Which of 14 crystals that contain indium has a band gap of 3.01 eV, within 0.10 eV? We calculate the band gap one candidate at a time with r2SCAN+rVV10 in VASP. The crystal structures were relaxed beforehand with r2SCAN.

The candidates and their known mean atomic mass are as follows.

| candidate | structure | mean atomic mass (u) |
|---|---|---|
| Sr2VInO6 | P4/mmm | 43.7 |
| TaNbIn2O8 | P2 | 52.6 |
| In3As2P | I-4m2 | 87.5 |
| AlInO3 | R3c | 38.0 |
| InAg | R-3m | 111.3 |
| YScInN3 | Imm2 | 48.5 |
| AlGaIn8As10 | Cm | 88.2 |
| In6P5N | P31m | 71.5 |
| AlIn2SbAs2 | Imm2 | 88.0 |
| In8SbAs6P | Cm | 95.1 |
| In3Ag3SnSb | Pm | 113.6 |
| Ca4InBi | P4mm | 80.7 |
| GaInCdS4 | P222 | 60.7 |
| In5Sb4As | R3m | 113.6 |

Among crystals that contain indium, a higher mean atomic mass has mostly gone with a smaller band gap in earlier results. We use this to pick candidates. In3As2P comes first, and its band gap is 0.35 eV. Since the value falls short, we try AlInO3, whose mean atomic mass is lower at 38.0 u. It gives 3.07 eV. This crystal fits the search, and no further candidates need to be checked.